Let us find, among 8 tin-doped crystals, one whose maximum gap near the Fermi level is 4.3 eV within 0.1 eV. We calculate the candidates one by one with PBE in VASP 6.6.1. Earlier calculations give the distance to the site's neighbours for each candidate, as listed here.

\begin{tabular}{lrrr}
\hline
candidate & crystal structure & defect & mean distance to neighbours (Å) \\
\hline
SiC & zinc blende & Sn-doped, cell of 32 atoms & 2.11 \\
AlGa2P3 & C222 & Sn-doped, cell of 24 atoms & 2.57 \\
ScAl2InN4 & I-4 & Sn-doped, cell of 32 atoms & 2.20 \\
Si3N4 & P6\_3/m & Sn-doped, cell of 28 atoms & 1.99 \\
Sc2AlInN4 & P2/m & Sn-doped, cell of 32 atoms & 2.22 \\
Al2O3 & R-3c & Sn-doped, cell of 40 atoms & 2.19 \\
Al2GaSb3 & Imm2 & Sn-doped, cell of 30 atoms & 2.66 \\
BPO4 & I-4 & Sn-doped, cell of 30 atoms & 1.96 \\
\hline
\end{tabular}

For tin-doped crystals, earlier results show the distance to the site's neighbours and the maximum gap near the Fermi level mostly moving in opposite directions, so a larger distance to the site's neighbours suggests a smaller maximum gap near the Fermi level. That guides our choice.

First up is Sn-doped AlGa2P3, with a result of 1.2 eV. This is too low, so a crystal with a smaller distance to the site's neighbours is chosen next: Sn-doped Si3N4, with a distance to the site's neighbours of 1.99 Å. It gives 3.6 eV. Being below the target, the result points to a smaller distance to the site's neighbours. For Sn-doped BPO4 (distance to the site's neighbours 1.96 Å), the calculation gave 4.3 eV. This crystal fits the target, and the search is done.